## Density of Si2Ge2SnC (P3m1) as a function of pressure

At which pressure does Si2Ge2SnC (P3m1) reach a density of 5.251 g/cm³, within 0.040 g/cm³? This is determined by calculations with r2SCAN in VASP 6.6.1. The permitted settings are 0, 5, 10 and 15 GPa. No other values can be requested.

The search starts at 0 GPa, which gives 4.698 g/cm³.

The current value is too low. Since pressure raises the density, the next setting is 10 GPa, which gives 5.168 g/cm³.

Right direction, insufficient step. Next run at 15 GPa: 5.364 g/cm³.

No setting reaches the target. 10 GPa and 15 GPa are neighbouring settings whose results bracket 5.251 g/cm³, but neither lies within the tolerance. The closest is 10 GPa, with 5.168 g/cm³. Linear interpolation between the two results reaches 5.251 g/cm³ at about 12.1 GPa.

The following table lists every run described above, in order of execution.

```
pressure (GPa)	density (g/cm³)
0	4.698
10	5.168
15	5.364
```